Calculations with MACE-MPA-0 in MACE were made one candidate at a time to find which of 11 crystals of space group Fd-3m had a Young's modulus of 246.71 GPa, with a tolerance of 10.00 GPa. Values of the mean nearest-neighbour distance, known for each candidate from earlier work, are given in the table below.

\begin{tabular}{lr}
\hline
candidate & mean nearest-neighbour distance (Å) \\
\hline
Si3N4 & 1.8225 \\
Si2Bi2O7 & 1.9475 \\
NiIr & 2.6400 \\
KTe2O6 & 2.1323 \\
Pb2SeS & 3.0438 \\
NaTa2O6 & 2.1399 \\
Hg2Ir2O7 & 2.0480 \\
Lu2Hf2O7 & 2.1155 \\
KRu2S6 & 2.4441 \\
Sn2Sb2O7 & 2.1402 \\
Ta2Zn2O7 & 2.0442 \\
\hline
\end{tabular}

Among crystals of space group Fd-3m, a larger mean nearest-neighbour distance had mostly gone with a lower Young's modulus in earlier results. The choice of candidates followed this trend.

The first candidate was Ta2Zn2O7, whose Young's modulus came out at 183.46 GPa. The value lay below the target. The next candidate therefore had a smaller mean nearest-neighbour distance: Si2Bi2O7, with 1.9475 Å, which gave 228.62 GPa. A straight line through the last two results put the target at a mean nearest-neighbour distance of about 1.9088 Å. Of the candidates left, Si3N4 came nearest, at 1.8225 Å, and it gave 646.31 GPa. The search ended without a match. Taken together with the rule that had guided it, the results indicated that the desired crystal would have its mean nearest-neighbour distance between 1.8225 Å and 1.9475 Å, yet none of the candidates still untried fell within that range. The nearest value obtained was that of Si2Bi2O7, at 228.62 GPa.